## A screen of films that contain cadmium by ionisation energy

Using PBEsol in Quantum ESPRESSO, we calculate the ionisation energy of 11 films that contain cadmium one by one until one reaches 6.640 eV, within 0.060 eV.

Values of the mean nearest-neighbour distance for all candidates, known from earlier calculations, are given here.

```
candidate        crystal structure    film  mean nearest-neighbour distance (Å)
Cd5Se4S(100)                  Immm   7.9 Å                                 2.62
MgZnCdO3(100)                 Imm2  10.0 Å                                 1.97
CsCdBr3(10-10)            P6_3/mmc  19.8 Å                                 2.95
BeCdSeS(11-20)                 R3m   3.9 Å                                 2.16
MgCd2AsP(11-20)               P3m1   6.3 Å                                 2.61
La2CdSnO6(001)              P2_1/c   6.0 Å                                 2.11
CdGeO3(11-20)                 R-3c   7.9 Å                                 1.93
CaCdS2O8(010)                 Amm2   3.5 Å                                 1.63
Cd2TeSe(11-20)                 R3m   6.7 Å                                 2.64
Cd2SnO4(010)                  Pbam   9.9 Å                                 2.10
Cd3HgTe4(010)                   Cm  11.5 Å                                 2.78
```

Within films that contain cadmium, the ionisation energy has mostly been lower where the mean nearest-neighbour distance is larger, according to earlier results. This rule, limited to films that contain cadmium, steers the choice of candidates.

We begin with Cd2TeSe(11-20). Its ionisation energy comes out as 5.414 eV.

That is too low, so the next candidate has a smaller mean nearest-neighbour distance: CdGeO3(11-20), with 1.93 Å. It gives 6.625 eV.

This crystal meets the target of 6.640 eV, and the search stops after two runs.